# Search over pressure for a target Fermi velocity in NbC (rock salt)

Using CP2K 2026.2 with PBE, we look for the pressure at which the Fermi velocity of NbC (rock salt) comes to 8.09 ×10⁵ m/s, to within 0.01 ×10⁵ m/s. Sampling is restricted to 0, 2.5, 5 and 7.5 GPa, with nothing in between.

Starting at 7.5 GPa yields 8.20 ×10⁵ m/s.

Starting from an extreme setting gave a value that was too high. That leaves settings on one side only, and 5 GPa comes next, with a result of 8.14 ×10⁵ m/s.

A straight line through the last two runs reaches the target at about 2.9 GPa. The nearest available setting, 2.5 GPa, gives 8.09 ×10⁵ m/s.

This falls within the tolerance, so the search for 8.09 ×10⁵ m/s ends with three runs.